Selecting among crystals of space group Cm by effective hole mass

One candidate at a time, PBE calculations in Quantum ESPRESSO give the effective hole mass of 8 crystals of space group Cm, until one reaches 0.809 mₑ within 0.020 mₑ. A prior relaxation with PBEsol provided the crystal structures for these calculations.

The table below collects the band gap of all candidates, as obtained in earlier calculations.

\begin{tabular}{lr}
\hline
candidate & band gap (eV) \\
\hline
Al2GaN3 & 3.3 \\
Y2SiGeO7 & 4.6 \\
Sc4AlGaN6 & 0.9 \\
Al6Sb2As3P & 1.1 \\
Sc2AlInN4 & 1.3 \\
SiGe3Sn2N8 & 1.2 \\
Al2InN3 & 1.7 \\
Al2PN & 0.4 \\
\hline
\end{tabular}

Among crystals of space group Cm, a larger band gap mostly goes with a larger effective hole mass, according to earlier results. This guides the choice of candidates. Calculation of Y2SiGeO7 comes first and gives 2.982 mₑ. Since the value is above the target, a crystal with a smaller band gap is chosen next. This is Al6Sb2As3P, at 1.1 eV, and it gives 0.241 mₑ. The last two results define a straight line that meets the target at a band gap of about 1.8 eV. The nearest remaining candidate, Al2InN3 at 1.7 eV, yields 0.578 mₑ. Too low. The next candidate, Al2GaN3, has a larger band gap of 3.3 eV and gives 0.589 mₑ. Result of the search: no match. Over four runs, the computed values together with the search rule have placed the expected band gap between 3.3 eV and 4.6 eV, and no untried candidate is in that range. The closest value obtained is 0.589 mₑ for Al2GaN3.